Calculations with MACE at the MACE-MPA-0+D3(BJ) level were carried out candidate by candidate to find which of 11 crystals of three elements has a mean nearest-neighbour distance of 2.3546 Å within 0.0500 Å.

The mean atomic mass of each candidate, which was already known, is listed in the following table.

```
candidate,structure,mean atomic mass (u)
ScTiO3,Pmn2_1,28.2
Ga3AsP2,Cmc2_1,57.7
ScTa3O9,Pnma,56.3
Mg2N2O7,C2/m,17.1
LiLaO2,P4/mmm,44.5
SiCO4,F-43m,17.3
Mg5CdO6,Cm,27.5
TaVO5,Pmm2,44.6
NaBiS2,R-3m,74.0
Mg2ZnS3,P-3m1,35.0
BiSeCl,Pnma,107.8
```

Earlier results for crystals of three elements show that those with a higher mean atomic mass mostly have a larger mean nearest-neighbour distance. This guides the choice among the candidates.

A first calculation for Mg2N2O7 gives 1.4903 Å.

Being too low, this led us to a candidate with a higher mean atomic mass, namely Ga3AsP2 (57.7 u), for which the calculation gives 2.3761 Å.

This crystal is therefore the one that was looked for, and the search ends after two runs.